Calculations with PBEsol, run in VASP, can tell us at which pressure the change in volume per atom of GeN2 (Pa-3) comes to -3.5 %, within a tolerance of 0.2 %. The calculations can only be carried out at a fixed set of settings, namely 5, 10, 15 and 20 GPa.

We begin at 15 GPa, which gives -5.0 %.

Since the result lies below the target and one run says nothing about the trend, a second run follows at 5 GPa. The result is -1.8 %.

Following a straight line through the latest two runs leads to roughly 10.3 GPa. At 10 GPa, the closest setting, the value is -3.5 %.

With -3.5 % at 10 GPa, the -3.5 % target is met after three runs.